Which of 11 crystals that contain tungsten has a band gap of 1.416 eV, within 0.090 eV? The band gap is calculated for one candidate at a time, with HSE06 in VASP. The geometries come from an earlier relaxation with PBE+D3(BJ). The mean atomic mass of each candidate is already known. It is listed below.

```
candidate,mean atomic mass (u)
TaVW2O11 (R3m),52
Cu2WS4 (I-42m),63
WMoTe3S (Pmn2_1),116
WMoSe6 (Pmma),94
W2Mo2Se5S3 (Pm),88
W2Se3S (P3m1),106
WMoTe2S2 (P-6m2),100
HfWTe2S2 (P-6m2),114
W3MoS8 (P-6m2),75
ZrWSe3S (P3m1),91
ZrWTe2Se2 (P3m1),115
```

Earlier results for crystals that contain tungsten suggest a rule. A higher mean atomic mass mostly comes with a smaller band gap. Candidates were chosen with this in mind.

W2Mo2Se5S3 is calculated first. Its band gap comes out as 1.260 eV.

This falls short of the target. W3MoS8 is chosen next, since its mean atomic mass of 75 u is lower. The result is 1.370 eV.

This crystal is therefore the one sought.